We wanted to find the biaxial strain in the (001) plane at which W4Se7S (Pm) had a minimum direct gap of 1.13 eV, give or take 0.01 eV. For that we ran LDA in SIESTA. The geometries came from an earlier relaxation with PBE+D3(BJ). Only the settings -1, -0.5, 0, +0.5 and +1 % are admissible for the calculations.

Our first try was at 0 %, which came out at 1.16 eV. The value was above the target, but a single point did not show the direction, so we tried −1 % next and got 1.10 eV. From the last two runs, a linear estimate gave about −0.50 %. We could not run exactly there, so we took −0.5 % and got 1.13 eV. So we had hit the target within the tolerance and stopped.